For WMoS4 (P-6m2), which biaxial strain in the (0001) plane brings the minimum direct gap to 1.67 eV, within 0.01 eV? We calculate it with PBEsol, using ABINIT. The atoms sit where a prior PBE+D3(BJ) relaxation put them. Only -1, -0.5, 0, +0.5 and +1 % are possible settings for a run here.

At 0 % the result is 1.55 eV.

The value falls short, but one run gives no direction. At +1 % we get 1.44 eV.

Drawing a line through the last two points puts the target near −1.09 %. We take −1 %, the closest option, and get 1.67 eV.

1.67 eV at −1 % is close enough to 1.67 eV, reached after three runs.